This search finds the biaxial strain in the (10-10) plane that gives ZnSiN2 (P3m1) a band gap of 0.76 eV, within 0.01 eV. Each run is a PBE+D3(BJ) calculation in CP2K 2026.2. No setting other than -1, 0, +1 and +2 % can be run.

The first run, at 0 %, gives 0.87 eV.

One run cannot show the direction for a value above the target. A run at +1 % is added and gives 0.76 eV. The result lies close enough to 0.76 eV, within the tolerance, and the search is complete.